Which pressure sets the density of YTaO4 (P-4m2) to a given value

The aim is the pressure at which YTaO4 (P-4m2) has a density of 8.13 g/cm³ (tolerance 0.01 g/cm³). Runs were done with PET-OMat-S in UPET 0.3.1. There are no runs outside 0, 1.5, 3 and 4.5 GPa, so intermediate settings cannot be checked.

Starting at 0 GPa gives 7.92 g/cm³. The last value is too low, and pressure raises the density. The next setting is therefore 1.5 GPa, with a result of 7.99 g/cm³. A straight-line estimate through the last two runs gives about 4.5 GPa. Running the nearest setting, 4.5 GPa, yields 8.13 g/cm³. That is within the tolerance of the target, so the search stops here after three runs.